**Locating a given longitudinal speed of sound among crystals that contain barium**

To identify which of 16 crystals that contain barium had a longitudinal speed of sound of 5.16 km/s within 0.10 km/s, the candidates were calculated individually with SevenNet-0 in SevenNet. For each candidate, the volume per atom obtained in earlier calculations is listed in the table that follows.

| candidate | volume per atom (Å³) |
|---|---|
| Ba2TiRuO6 (Fm-3m) | 13.241 |
| BaPdS2 (Imma) | 23.196 |
| Ba2Pt3O8 (R-3m) | 16.035 |
| BaHf2PbO6 (Pmm2) | 14.734 |
| Ba2NbInO6 (P4/mmm) | 15.007 |
| Ba3HfTi2O9 (P-3m1) | 13.670 |
| Ba2NbO4 (I4/mmm) | 16.773 |
| BaSrAl8 (Cmmm) | 23.115 |
| BaIn2AuGe (I4mm) | 27.038 |
| BaInH3 (cubic perovskite) | 16.021 |
| BaSrCoNiO5 (Pmmm) | 13.488 |
| BaSr2Hf3O9 (P4/mmm) | 14.409 |
| Ba3SeO2 (P-3m1) | 26.413 |
| Ba3Mg2CdB3O9F3 (R3) | 14.519 |
| BaCuAgO2 (C2/c) | 18.354 |
| Ba3Ti2TaO9 (P-3m1) | 13.571 |

Earlier results for crystals that contain barium showed that those with a larger volume per atom mostly had a lower longitudinal speed of sound, and this guided the choice of candidates.

For Ba2NbO4, the first candidate, the calculated longitudinal speed of sound was 4.72 km/s.

Being too low, the result led to the choice of BaHf2PbO6, a crystal with a smaller volume per atom of 14.734 Å³, which yielded 5.25 km/s.

The crystal was therefore the one sought, and the search concluded.